## Search of crystals that contain silver for a set value of minimum optical phonon frequency

The aim is to find which of 9 crystals that contain silver has a minimum optical phonon frequency of 49.3 cm⁻¹, to within 1.0 cm⁻¹. The minimum optical phonon frequency is calculated with PET-OMat-S in UPET 0.3.1, one candidate at a time. Earlier calculations provide the bulk modulus of every candidate, as listed in the following table.

| candidate | structure | bulk modulus (GPa) |
|---|---|---|
| Na6LiAgS4 | C2/m | 27.50 |
| NiAgAsI | R3m | 55.78 |
| In3Ag2 | P-3m1 | 52.71 |
| Cu5AgSn2 | Pmm2 | 97.18 |
| AgPO3 | R-3 | 119.92 |
| Y2MgNiAg | Cmmm | 60.40 |
| NiCu4AgBi2 | Pm | 90.59 |
| Sc2Ag2Sn | P4/mbm | 77.68 |
| AlCu2Ag | F-43m | 116.38 |

For crystals that contain silver, previous results indicate that the bulk modulus and the minimum optical phonon frequency tend to rise together, a higher bulk modulus mostly accompanying a higher minimum optical phonon frequency. The next candidate is chosen with this in mind.

Beginning with Y2MgNiAg, the result is 61.4 cm⁻¹. This is too high, so the next candidate has a lower bulk modulus: NiAgAsI, with 55.78 GPa. It gives 53.3 cm⁻¹. Since the result exceeds the target, In3Ag2 is chosen next for its lower bulk modulus of 52.71 GPa. Its value is 48.4 cm⁻¹. The search therefore ends here, after three runs, with this crystal as the answer.